For AlIn2As2P (Imm2), we seek the share of In replaced by Ga giving a density of 4.360 g/cm³, with a tolerance of 0.020 g/cm³, from PET-MAD-S 1.6 calculations carried out in UPET. Calculations are available only at 0, 25, 50, 75 and 100 %.

At 0 %, the first calculation yields 4.746 g/cm³. The first run sat at the edge of the available settings and exceeded the target. The search therefore moved inward to 50 %, where the result was 4.585 g/cm³. The last step moved in the right direction but not far enough, so the next run is at 100 %, further on. It gives 4.369 g/cm³. The result meets the target of 4.360 g/cm³ within the tolerance, ending the search after three runs.